This section describes a search for the biaxial strain in the (001) plane at which the calculated density of Mo2B (I4/mcm) equals 9.10 g/cm³ within 0.01 g/cm³. All runs used r2SCAN as implemented in VASP. Runs are available at -0.5, 0, +0.5 and +1 % and at no other settings.

The initial setting of 0 % results in 9.21 g/cm³.

The value obtained so far is too high. Since stretching a crystal usually lowers its density, the next run was made at +1 %, which gives 9.10 g/cm³. This meets the target within the tolerance, and the search is therefore complete.